The question addressed is which of 13 crystals of four elements reaches an effective electron mass of 0.680 mₑ, within 0.020 mₑ. The effective electron mass is obtained candidate by candidate from r2SCAN calculations in the unnamed code. The candidates and their band gap, as known from earlier calculations, are given in the table below.

| candidate | band gap (eV) |
|---|---|
| Al2GaAg3Se6 (C2) | 0.948 |
| Al5AsP3N (R3m) | 0.407 |
| NaTi2BiO6 (R3) | 3.091 |
| GaIn4AsP4 (R3m) | 0.503 |
| Ba3Zr2HfO9 (P4/mmm) | 3.800 |
| MgInAgSe3 (Cm) | 0.667 |
| La2Ag2Si3O10 (I4/mmm) | 1.393 |
| MgZn4S3O2 (Imm2) | 1.342 |
| GaIn4As2P3 (I-4m2) | 0.690 |
| YSc3Al2N6 (C2) | 0.923 |
| Mg2SiGeN4 (I-4) | 4.035 |
| NaLiCu2Se2 (Immm) | 1.216 |
| Al2GaB3As6 (P3m1) | 0.421 |

The choice of candidates is guided by earlier results for crystals of four elements, in which a larger band gap mostly accompanies a larger effective electron mass.

Starting with YSc3Al2N6, one obtains an effective electron mass of 0.341 mₑ. This is too low, so a crystal with a larger band gap is taken next. The choice is La2Ag2Si3O10, with a band gap of 1.393 eV, and it gives 0.678 mₑ. Accordingly, this is the crystal sought, and the search is concluded.